At what strain along [001] under uniaxial stress does the volume per atom of SiO2 (Pna2_1) equal 15.335 Å³ to within 0.020 Å³? This is determined by PBE calculations in VASP. The set of permitted settings is restricted to -2.25, -1.5, -0.75 and 0 %.

The first run, at -2.25 %, gives 15.235 Å³. Present result: too low. Relevant relation: stretching a crystal usually gives it more volume. Next setting: -1.5 %. Result at -1.5 %: 15.340 Å³. With this result the target of 15.335 Å³ is reached within the tolerance, and the search stops.